The aim is to find the share of Fe replaced by Co that brings the density of states near the Fermi level of ScFeRh (Imma) to 1.072 states/eV per atom, within 0.010 states/eV per atom. We answer this with LDA in SIESTA. The crystal structures come from a prior relaxation with PBE. The available settings are limited to 0, 25, 50, 75 and 100 %.

The first run, at 100 %, gives 1.126 states/eV per atom. The result at the extreme setting exceeds the target, which leaves settings on a single side. Of these, 75 % is the next to run, and it returns 1.077 states/eV per atom. The search therefore ends after two runs, since the result falls within the tolerance.